Searching crystals of space group Pmn2_1 for a chosen mean nearest-neighbour distance

The question: which of 11 crystals of space group Pmn2_1 has a mean nearest-neighbour distance of 2.672 Å, within 0.040 Å? The mean nearest-neighbour distance is calculated with rev-vdW-DF2 in VASP, for one candidate at a time. We start from the mean atomic mass, which is known for all candidates:

| candidate | mean atomic mass (u) |
|---|---|
| SrSiS2F2 | 36.30 |
| SnPbTeSe | 133.12 |
| SiCN2 | 17.03 |
| Sn2SeS | 87.11 |
| SnPbSe2 | 120.96 |
| SiPbS2F2 | 56.23 |
| SiP2C | 25.51 |
| ZnSnTe2 | 109.82 |
| Re2TeS3 | 99.37 |
| SiSnTe2F2 | 73.33 |
| GeSnSe2 | 87.32 |

For crystals of space group Pmn2_1, earlier results link mean atomic mass and mean nearest-neighbour distance. Where the mean atomic mass is higher, the mean nearest-neighbour distance is mostly larger too. That steers the search.

1. First up is Re2TeS3, with a result of 2.444 Å.
2. The result is below the target. We move to SnPbSe2, with a higher mean atomic mass of 120.96 u. Its result is 2.829 Å.
3. The last two results, joined by a straight line, point to a mean atomic mass of roughly 112.16 u. Next: ZnSnTe2 (109.82 u), result 2.712 Å.

This crystal meets the target of 2.672 Å. The search is complete.